We want the biaxial strain in the (100) plane at which La2TaNbO8 (C2) has a density of 7.09 g/cm³. A deviation of up to 0.01 g/cm³ is acceptable. The calculations use PBEsol in Quantum ESPRESSO 7.5. Runs are available only at -2.25, -1.5, -0.75 and 0 %.

First run: at 0 %, the result is 6.97 g/cm³. So far the value is too low. We know that stretching a crystal usually lowers its density. The search therefore moves to -0.75 %. The result is 7.03 g/cm³.

A straight line through the last two runs reaches the target at about -1.50 %. The nearest available setting is -1.5 %. It gives 7.09 g/cm³. This meets the target within the tolerance. The search took three runs.

Below, each run appears once, in the order in which it was made.

| strain (%) | density (g/cm³) |
|---|---|
| 0 | 6.97 |
| -0.75 | 7.03 |
| -1.5 | 7.09 |